**Determination of the biaxial strain in the (0001) plane that sets the volume per atom of ZnCdTe2 (P3m1)**

Target: a volume per atom of 32.480 Å³ for ZnCdTe2 (P3m1), within 0.070 Å³. Variable: biaxial strain in the (0001) plane. Method: r2SCAN in GPAW 26.7.0. Runs are possible only at the following settings: -1, 0, +1 and +2 %.

A first calculation at 0 % gives 31.580 Å³. +2 % is chosen next because the value so far is too low and stretching a crystal usually gives it more volume. It gives 32.465 Å³. With this result inside the tolerance of the target, the search is complete.